Target: a density of 5.821 g/cm³ for GaInSbAs (Pmm2), within 0.010 g/cm³. The setting varied is biaxial strain in the (010) plane, and each run uses PBEsol+D3(BJ) in GPAW. Only the following settings can be calculated: -1.5, -0.75, 0, +0.75 and +1.5 %.

First run: 5.767 g/cm³ at 0 %. So far the value is too low. It is known that stretching a crystal usually lowers its density. Accordingly, -0.75 % is tried next and gives 5.823 g/cm³. That meets the target of 5.821 g/cm³ within the tolerance, and the search stops after two runs. By interpolation between the runs, the setting for exactly 5.821 g/cm³ is about -0.723 %.